For Sc3GaN4 (I4/mmm), I searched for the thickness of a film with (100) faces that brings the band gap to 2.472 eV ± 0.020 eV. All runs used HSE06 in the unnamed plane-wave code. The geometries come from a prior relaxation with PBE. Calculations can be carried out at 4.5, 6.7, 9 and 11.2 Å and at no other setting.

The first run, at 9 Å, gave 2.061 eV. The value is below the target. To find the direction, I tried 11.2 Å, which gave 2.002 eV. The direction was wrong, so the next run was at 4.5 Å. It gave 2.473 eV. The result lies within the tolerance of the target, so no further runs are needed.